Screening crystals of space group Cm for a chosen Young's modulus

To find the crystal among 11 crystals of space group Cm whose Young's modulus is 140.51 GPa, within 6.00 GPa, the candidates were calculated one by one with MACE at the MACE-MPA-0+D3(BJ) level.

The table below gives the formation energy for each candidate, taken from earlier calculations.

```json
[
  {"candidate": "Cd4Te2SeS", "formation energy (eV/atom)": -0.463},
  {"candidate": "Ga2TeSe", "formation energy (eV/atom)": -0.430},
  {"candidate": "ZrHf3Se2S6", "formation energy (eV/atom)": -1.601},
  {"candidate": "Al2GaAs2P", "formation energy (eV/atom)": -0.437},
  {"candidate": "ScAlO3", "formation energy (eV/atom)": -3.382},
  {"candidate": "La4C4S3O", "formation energy (eV/atom)": -1.333},
  {"candidate": "LuAl2InO6", "formation energy (eV/atom)": -3.014},
  {"candidate": "Al6SbAs3P2", "formation energy (eV/atom)": -0.406},
  {"candidate": "Ga3In3Sb4AsP", "formation energy (eV/atom)": -0.109},
  {"candidate": "Hg7Te5Se2", "formation energy (eV/atom)": -0.118},
  {"candidate": "Zn4Cd4Te7S", "formation energy (eV/atom)": -0.384}
]
```

Earlier results for crystals of space group Cm show that those with a higher formation energy mostly have a lower Young's modulus, and this trend was used to guide the choice of candidates.

1. I started with Ga2TeSe, and its Young's modulus comes out as 37.75 GPa.
2. Because the last result is too low, LuAl2InO6 was taken next, as its formation energy of −3.014 eV/atom is lower, and the calculation gives 175.17 GPa.
3. As this is too high, a crystal with a higher formation energy was needed, so ZrHf3Se2S6 (formation energy of −1.601 eV/atom) came next and gave 62.36 GPa.

This brings the search to an end without a result. The computed values and the rule behind the search point to a formation energy from −3.014 eV/atom to −1.601 eV/atom for the crystal we want, and the list of untried candidates contains nothing in that window. The closest we came was LuAl2InO6, at 175.17 GPa.